Finding a crystal with a given density among crystals that contain iodine

Among 12 crystals that contain iodine, I searched for one whose density is 3.5 g/cm³ to within 0.2 g/cm³. Each candidate was calculated separately with PBEsol in VASP 6.6.1. Known mean atomic mass of the candidates:

| candidate | mean atomic mass (u) |
|---|---|
| Cs2PdI6 (Fm-3m) | 125.96 |
| CsCaI2Br (Pmmm) | 101.34 |
| K2ICl (P4/mmm) | 60.14 |
| CsSnI2Br (Imma) | 117.06 |
| Hg2AsI (R-3m) | 150.75 |
| CaMg2CdI2N2 (Cmm2) | 60.36 |
| LiI (wurtzite) | 66.92 |
| LuCuAsI (P3m1) | 110.08 |
| Na2IBr (P4/mmm) | 63.20 |
| Li2HIO (Pnma) | 31.56 |
| NaLiICl (P4/mmm) | 48.07 |
| Co2IN (P-4m2) | 64.69 |

Earlier results for crystals that contain iodine show that those with a higher mean atomic mass mostly have a higher density. I use this to guide the choice. My first calculation was for CsSnI2Br. It gave 4.5 g/cm³. To bring the value down, I picked CsCaI2Br, with a lower mean atomic mass (101.34 u), and got 4.1 g/cm³. A straight line through the last two results puts the target at a mean atomic mass of about 77.76 u. Of the remaining candidates, LiI comes nearest (66.92 u), and it gave 3.5 g/cm³. That matches the target of 3.5 g/cm³ within the tolerance, so this is the crystal I was after.